At which strain along [0001] under uniaxial stress does the band gap of YCl3 (P6_3/m) come to 4.45 eV, within 0.01 eV? Calculations with r2SCAN in VASP 6.6.1 answer this. Only the settings -2.4, -1.6, -0.8 and 0 % are available for this search.

The initial setting is 0 %, and the result is 4.49 eV.

The first result, from a setting at the end of the range, lies above the target. The remaining settings all lie on one side, and the search picks −0.8 % from them. This run returns 4.45 eV. This meets the target of 4.45 eV within the tolerance, so no further run follows.